Search over strain along [0001] under uniaxial stress for a wanted volume per atom in Ga2CS (R3m)

Which strain along [0001] under uniaxial stress brings the volume per atom of Ga2CS (R3m) to 15.81 Å³ within 0.02 Å³? MACE-MPA-0 runs in MACE decide it. Runs are possible only at -2, -1, 0, +1 and +2 %.

At -2 % the result is 15.70 Å³.

The value is too low. Since stretching a crystal usually gives it more volume, the next setting is 0 %, which gives 15.93 Å³.

A straight line through the last two results points to about -1.0 %. -1 % is the nearest setting and gives 15.81 Å³.

The target of 15.81 Å³ is met within tolerance, so the search stops here.